# Protocol: setting the volume per atom of HfTiO4 (I-4m2) through the biaxial strain in the (001) plane

For HfTiO4 (I-4m2), the biaxial strain in the (001) plane is to be found at which the volume per atom comes to 13.110 Å³ ± 0.010 Å³. Each setting is calculated with MACE-MPA-0 in MACE. The possible settings for a run are limited to 0, +0.8, +1.6 and +2.4 %, so the answer has to be found among these values.

Starting at 0 %, the result is 13.013 Å³.
The value so far is too low. Since stretching a crystal usually gives it more volume, the next run moves to +1.6 %, which gives 13.197 Å³.
From the last two results a linear estimate of +0.84 % follows. The nearest available setting to this is +0.8 %, which gives 13.103 Å³.
This value satisfies the tolerance, so the protocol stops at this point.